Finding the pressure that gives Ag (fcc) a chosen mean nearest-neighbour distance

The task here is to find the pressure at which the mean nearest-neighbour distance of Ag (fcc) comes to 2.81 Å, within 0.01 Å. We answer it by calculation with PET-MAD-S 1.6 in UPET. For this question the available settings are 0, 3, 6, 9 and 12 GPa, and the answer must be drawn from among them.

At 0 GPa, the starting point, the result is 2.91 Å. It helps here to recall that pressure usually brings the atoms closer together. The value obtained so far is too high, so the next run uses 3 GPa, on the side this indicates, and yields 2.88 Å. A straight line through the last two runs reaches the target at about 10.0 GPa. The nearest setting available is 9 GPa, which gives 2.83 Å. A linear estimate from the last two runs places the target near 11.4 GPa. We take the nearest available setting, 12 GPa, and obtain 2.81 Å. That is within the tolerance, and the search stops here.